At which biaxial strain in the (001) plane does the in-plane stress of AlCo (CsCl type) reach 1.47 GPa, within 0.30 GPa? Calculations with PBE in Quantum ESPRESSO 7.5 answer this. The available settings are limited to -1, -0.5, +0.5 and +1 %.

A first calculation at -0.5 % yields -1.52 GPa.

It is known that more stretching needs more tensile stress. The value so far being too low, +1 % was chosen next and gave 3.35 GPa.

By a straight line through the two latest values, the target lies at about +0.42 %. At +0.5 %, the nearest setting, the result is 1.67 GPa.

This lies within the tolerance of the target, so the search ends.